The aim is to find the pressure at which the volume per atom of Sn2TeSe2S (P3m1) reaches 23.269 Å³, within 0.100 Å³. Calculations with LDA in CP2K are used to answer this. The choice is limited to 0, 2, 4 and 6 GPa, because runs were possible only at these settings.

The search begins at 0 GPa, and the result there is 25.159 Å³. Up to this point the value was too high. It is known that pressure lowers the volume per atom, so the search moved to 2 GPa and obtained 24.059 Å³. A linear estimate from the last two runs puts the target at about 3.4 GPa, so the next run is at 4 GPa, the nearest setting available. It gives 23.221 Å³. This meets the target within the tolerance, which ended the search.